Calculations with PET-MAD-S 1.6 in UPET, done one candidate at a time, were used to find which of 10 crystals that contain ruthenium has an elastic constant C12 of 109 GPa, within 5 GPa.

For reference, here is the volume per atom of every candidate, taken from earlier calculations:

<table>
<tr><th>candidate</th><th>structure</th><th>volume per atom (Å³)</th></tr>
<tr><td>TaNbRu2</td><td>P4/mmm</td><td>15.91</td></tr>
<tr><td>IrRuGe</td><td>P6_3/mmc</td><td>14.13</td></tr>
<tr><td>TiNbRu2</td><td>Heusler</td><td>15.36</td></tr>
<tr><td>ThLaRu6B4</td><td>P6/mmm</td><td>13.55</td></tr>
<tr><td>YHfRu2</td><td>P4/mmm</td><td>18.33</td></tr>
<tr><td>RuWO4</td><td>P-42_1m</td><td>10.89</td></tr>
<tr><td>TaRuWC</td><td>P-6m2</td><td>13.23</td></tr>
<tr><td>NbRu2</td><td>I4/mmm</td><td>15.10</td></tr>
<tr><td>RuMoGe</td><td>P-6m2</td><td>14.56</td></tr>
<tr><td>RuO2</td><td>rutile</td><td>10.40</td></tr>
</table>

For crystals that contain ruthenium, previous results show a trend: larger volume per atom, mostly lower elastic constant C12. The choice of candidates follows it.

The calculated elastic constant C12 of TiNbRu2, the first candidate, is 98 GPa.

The result is too low. NbRu2, whose volume per atom is 15.10 Å³ and so smaller, gives 109 GPa.

That is close enough to 109 GPa to be within the tolerance, so this crystal is the one sought.